Finding the pressure that gives Cu (fcc) its target change in volume per atom

At which pressure does the change in volume per atom of Cu (fcc) come to -2.360 %, within 0.300 %? We answer this with PBEsol runs in the unnamed code. The setup allows runs at 4, 8, 12 and 16 GPa and at no other settings.

We start at 16 GPa and get -7.519 %. The first run uses a setting at the edge of the range and falls short. With settings left on one side only, the search moves to 12 GPa, which yields -5.935 %. From the last two runs a straight line gives roughly 3.0 GPa. We take 4 GPa as the nearest setting. Result: -2.220 %. This meets the target of -2.360 %, so no further runs are needed.